### Tuning the transverse strain of Ga2O3 (R-3) through the strain along [0001] under uniaxial stress

My goal was a transverse strain of 0.334 % for Ga2O3 (R-3), within 0.040 %, by adjusting the strain along [0001] under uniaxial stress. I did the calculations in the unnamed plane-wave code at the PBEsol level. Any run I do has to be at one of -2.4, -1.2, +1.2 and +2.4 %, as no other settings are possible.

I began with +1.2 %, which gave -0.195 %.

The last result was too low, and since a crystal that is stretched in one direction usually shrinks across it, -1.2 % was the sensible next setting. That run gave 0.204 %.

Following a straight line through the last two results, I expected the target near -2.0 %. So I tried -2.4 %, the nearest setting, and got 0.421 %.

I ended without a setting that works. -2.4 % and -1.2 % are adjacent settings whose results bracket 0.334 %, yet both miss the tolerance. -2.4 % comes closest at 0.421 %, and interpolating linearly puts the target near -1.9 %.